Which of 10 single layers has an electron affinity of 3.779 eV, within 0.070 eV? The electron affinity is calculated for one candidate at a time, with PBEsol in GPAW. Structural relaxation was done beforehand, with PBE. For each candidate, the band gap is already available from earlier calculations.

```
candidate,band gap (eV)
PtSnSe3S,0.856
Zr2SeS3,0.666
WMoTe4,1.033
Ge4Te3S,0.907
MnBiSbTe4,0.485
MnBiSbSe4,0.279
MnBiSbS4,0.512
FeAu2SiS4,0.207
In2BiSbTe6,0.186
SbN,1.725
```

Earlier results indicate that, for single layers, the electron affinity is mostly smaller where the band gap is larger. The choice of candidates follows this pattern.

The search begins with FeAu2SiS4. Its electron affinity is 4.410 eV.

This is too high, so a crystal with a larger band gap is tried next: Zr2SeS3, whose band gap is 0.666 eV. It gives 5.404 eV.

For Zr2SeS3, the result moved away from the target. This shows that the band gap is not the whole story. The search goes on from here. To bring the value down, the search moves to a larger band gap. With 1.725 eV, SbN is chosen, and it gives 3.197 eV.

The value falls short of the target, so the next choice is WMoTe4, whose band gap is smaller at 1.033 eV. Its result is 3.735 eV.

The result is close enough to 3.779 eV, so this crystal is the one the search was looking for.